This search looks for the biaxial strain in the (111) plane at which the density of InP (zinc blende) comes to 4.667 g/cm³, to within 0.007 g/cm³. PBEsol calculations, run in VASP 6.6.1. Only -0.75, 0, +0.75 and +1.5 % are open for calculation.

Starting at −0.75 %: 4.816 g/cm³. Current result: too high. Because stretching a crystal usually lowers its density, 0 % is the setting to try next. The run gives 4.766 g/cm³. A straight line through the last two runs reaches the target near +1.49 %. Nearest available setting +1.5 % gives 4.667 g/cm³. That meets the target of 4.667 g/cm³ within tolerance. Search closed after three runs.